## Screening of crystals of four elements by effective electron mass

Among 11 crystals of four elements, a crystal with an effective electron mass of 0.77 mₑ, to within 0.03 mₑ, was sought. Candidates were calculated one after another with PBEsol, using Quantum ESPRESSO.

Values of the band gap for each candidate were available from earlier calculations and are listed in the following table.

| candidate | structure | band gap (eV) |
|---|---|---|
| AlGa2BN4 | P3m1 | 3.03 |
| LaYGa2O6 | I-42m | 3.68 |
| GaPbBO4 | Pnma | 3.14 |
| ZnPb3Se2S2 | P3m1 | 0.80 |
| BaAlGeH | P3m1 | 0.66 |
| K6InAuS4 | R-3 | 0.77 |
| Zn2Sn2AsP3 | C2 | 0.56 |
| LiAl10CuO16 | P2/m | 0.55 |
| Zn2PbTe2Se | Cm | 0.36 |
| YGaIn2N4 | P3m1 | 0.42 |
| MgZn3Cd2O6 | Cm | 0.43 |

For crystals of four elements, previous results indicated that the band gap and the effective electron mass mostly rose together, those with a larger band gap having a larger effective electron mass. This informed the selection.

1. The search began with Zn2PbTe2Se, which gave an effective electron mass of 0.41 mₑ.
2. The value lay below the target, so the search moved to a larger band gap. For ZnPb3Se2S2, with 0.80 eV, the calculation gave 0.48 mₑ.
3. As the value fell short of the target, the next candidate was AlGa2BN4, whose band gap was larger at 3.03 eV. The result was 0.29 mₑ.
4. Against the expected tendency, AlGa2BN4 gave a value further from the target, so the band gap could not account for everything. To raise the result, a candidate with a larger band gap was selected, namely LaYGa2O6 (3.68 eV). It gave 0.78 mₑ.

This result identified the crystal that had been sought, after four runs.